Calculations with r2SCAN+rVV10 in VASP 6.6.1 determine the biaxial strain in the (0001) plane at which the volume per atom of NbNiS4 (P-6m2) comes to 18.934 Å³, within 0.080 Å³. Runs are available only at -1.2, 0, +1.2 and +2.4 %.

The run at 0 % comes first and gives 18.302 Å³.

It is known that stretching a crystal usually gives it more volume. The value so far being too low, +2.4 % was chosen next and gave 19.101 Å³.

With the target between the values at 0 % and +2.4 %, the run at +1.2 % comes next and gives 18.697 Å³.

No available setting meets the target of 18.934 Å³. The results for the neighbouring settings +1.2 % and +2.4 % bracket it, but both lie outside the tolerance. +2.4 % comes closest, at 19.101 Å³. A straight line between the two results crosses the target near +1.9 %.